Effect of pressure on the lattice parameter c of Sr2TiSnO6 (Pmm2), with a target value in view

At which pressure does the lattice parameter c of Sr2TiSnO6 (Pmm2) reach 3.99 Å, within 0.01 Å? I answer this with PET-OMat-S calculations in UPET. Available settings: 0, 2.5, 5 and 7.5 GPa. Calculations at other settings are not possible.

I start at 0 GPa and obtain 4.08 Å. Result so far: too high. It is known that pressure usually shortens the lattice parameters, which points to 5 GPa. That run gives 4.02 Å. The linear estimate from the last two runs is about 7.5 GPa. I run the closest setting, 7.5 GPa, and get 3.99 Å. That is within the tolerance, so the search ends here.